Searching crystals that contain tin for a given effective electron mass

Which of 11 crystals that contain tin has an effective electron mass of 0.293 mₑ, within 0.010 mₑ? We calculate the effective electron mass with rev-vdW-DF2 in VASP 6.6.1, one candidate at a time.

For each candidate, the band gap is already known from previous calculations. The table collects these values.

| candidate | band gap (eV) |
|---|---|
| Ge2Sn6Te2Se5S (Pm) | 0.62 |
| PtSn4S10 (P-3m1) | 0.61 |
| CdSnCl4 (C2/m) | 2.80 |
| SnS (Cmcm) | 0.33 |
| SnO (Cmce) | 1.33 |
| Ca3SnBr8 (P3m1) | 2.29 |
| TaSn2SbO6 (Amm2) | 1.24 |
| CaSnO2 (P4mm) | 1.49 |
| SnS (Cmce) | 0.65 |
| Ca3SnI8 (P3m1) | 2.07 |
| SnICl (Pnma) | 2.32 |

Earlier calculations on crystals that contain tin reveal a trend: the crystals with a larger band gap mostly show a larger effective electron mass as well. The search follows this trend.

The search starts with SnICl. Its effective electron mass is 0.450 mₑ.

We are above the target and move to TaSn2SbO6, whose band gap of 1.24 eV is smaller. This gives 0.421 mₑ.

The value lies above the target. We therefore choose SnS (Cmcm), with a smaller band gap of 0.33 eV, and obtain 0.203 mₑ.

A linear estimate from the last two results places the target near a band gap of 0.71 eV. We take SnS (Cmce), the closest of those left at 0.65 eV, and obtain 0.290 mₑ.

With this crystal the search reaches its goal. It takes four runs in all.